### Setting the mean nearest-neighbour distance of In2SeS (Pm) through the biaxial strain in the (001) plane

Using PBE+D3(BJ) in VASP, I looked for the biaxial strain in the (001) plane that brings the mean nearest-neighbour distance of In2SeS (Pm) to 2.6052 Å, to within 0.0020 Å. I should say that runs are possible at -2.4, -1.2, 0, +1.2 and +2.4 % and at nothing in between.

Starting at +1.2 %, the result was 2.5940 Å.

The value so far is too low. Since stretching a crystal usually moves its atoms apart, the next setting belongs on the side that corrects this, so I tried +2.4 %, which gives 2.6049 Å.

This result is close enough to 2.6052 Å, so no further runs are needed. The search took two runs in total.